Here is how I searched the 10 crystals of space group Pmmm that contain nitrogen for one with a lattice parameter b of 4.711 Å, to within 0.010 Å. Each lattice parameter b was calculated separately with PET-MAD-S 1.6 in UPET 0.3.1. The mean atomic mass was known beforehand for all candidates, and I have listed it in the table below.

<table>
<tr><th>candidate</th><th>mean atomic mass (u)</th></tr>
<tr><td>YSc5N6</td><td>33</td></tr>
<tr><td>Sc3GaN4</td><td>33</td></tr>
<tr><td>YGa2InN4</td><td>50</td></tr>
<tr><td>YScIn2N4</td><td>52</td></tr>
<tr><td>Sc3InN4</td><td>38</td></tr>
<tr><td>Y3ScAl2N6</td><td>37</td></tr>
<tr><td>Sn2BrNF4</td><td>51</td></tr>
<tr><td>Sc3AlN4</td><td>27</td></tr>
<tr><td>Y3ScIn2N6</td><td>52</td></tr>
<tr><td>Ti4CN3</td><td>31</td></tr>
</table>

Among crystals of space group Pmmm that contain nitrogen, a higher mean atomic mass has mostly gone with a larger lattice parameter b in earlier results, which helped decide which candidate to try.

To begin with I took Sc3InN4, which gave 4.540 Å.

Being too low, the result pointed to a crystal with a higher mean atomic mass. That was YGa2InN4, at 50 u, with a result of 4.606 Å.

The value fell short, so I went on to YScIn2N4, whose mean atomic mass of 52 u is higher. It came out at 4.712 Å.

That makes this crystal the one being looked for, and the search stops here.